## The band gap across crystals that contain aluminium: looking for a given value

This section searches 13 crystals that contain aluminium for one with a band gap of 1.347 eV. A deviation of 0.100 eV is allowed. Each candidate is calculated separately with r2SCAN in VASP 6.6.1. These calculations start from structures that had already been relaxed with PBE. The following table gives the mean atomic mass of each candidate, which is already known.

| candidate | structure | mean atomic mass (u) |
|---|---|---|
| Al2GaIn2Sb5 | Cm | 96 |
| Al2S3 | R-3c | 30 |
| Al5SbAs3P3 | Cm | 48 |
| Al4CuPt | P4/mmm | 61 |
| Ta6AlSi | Pm-3 | 143 |
| YTaNbAlO8 | P2 | 43 |
| Ca2NbAlO6 | P4/mmm | 30 |
| TaAlCoNi | P4mm | 81 |
| AlGa2InAs4 | Pm | 73 |
| AlNiRhIr | R3m | 95 |
| AlIn2N3 | Cmc2_1 | 50 |
| AlInO3 | R32 | 38 |
| AlCoNiPt | P4mm | 85 |

Among crystals that contain aluminium, a higher mean atomic mass mostly goes with a smaller band gap. This is known from earlier results. It helps us choose the next candidate.

I started with Ta6AlSi. The calculation gives 0.000 eV.

The result falls short of the target. The next crystal needs a lower mean atomic mass. Al2GaIn2Sb5 fits this with 96 u. Its result is 0.538 eV.

Since the value is too low, the search moves to a lower mean atomic mass. The next candidate is AlGa2InAs4, with 73 u. It gives 0.417 eV.

For AlGa2InAs4, the value went further from the target. This does not fit the rule of thumb. The mean atomic mass alone does not decide the result. I continued the search. Since the value is too low, the search moves to a lower mean atomic mass. The next candidate is AlIn2N3, with 50 u. It gives 1.257 eV.

This crystal meets the target. No further candidates need to be checked.